The question is which of 8 crystals of space group Imm2 that contain arsenic has an effective hole mass of 0.07 mₑ, within 0.01 mₑ. The effective hole mass is calculated with PBE in CP2K 2026.2, one candidate at a time. The structures used here were relaxed beforehand with PBEsol. Below is the band gap of each candidate, taken from earlier calculations.

| candidate | band gap (eV) |
|---|---|
| Al2In3As5 | 0.5 |
| Al2Ga3Sb4As | 0.3 |
| Al3In2AsP4 | 1.5 |
| B3Sb2As | 0.7 |
| Al2In5As6P | 0.3 |
| Al5As2P3 | 1.3 |
| AlGa2AsP2 | 1.6 |
| Ga5As2P3 | 1.1 |

Earlier results for crystals of space group Imm2 that contain arsenic point to a rule that holds for most of them: a larger band gap goes with a larger effective hole mass. The candidates were picked on that basis.

The search begins with B3Sb2As, whose effective hole mass is 0.22 mₑ.

That is too high, so the next candidate has a smaller band gap: Al2Ga3Sb4As, at 0.3 eV. It gives 0.08 mₑ.

This is the crystal in question. The search is finished after two runs.